Locating the pressure that yields a desired mean nearest-neighbour distance for Al2Ga2Se3S (P3m1)

At which pressure does the mean nearest-neighbour distance of Al2Ga2Se3S (P3m1) reach 2.4069 Å, within 0.0020 Å? We answer this with rev-vdW-DF2 calculations in Quantum ESPRESSO. The accessible settings are restricted to 0, 1, 2, 3 and 4 GPa.

At 0 GPa, the initial calculation yields 2.4422 Å. The value obtained so far is too high. It is known that pressure usually brings the atoms closer together, so the search moves to 1 GPa and obtains 2.4326 Å. Linear estimation from the two latest runs gives about 3.7 GPa. The nearest available setting is 4 GPa, which returns 2.4065 Å. This lies within the tolerance, and the search ends after three runs.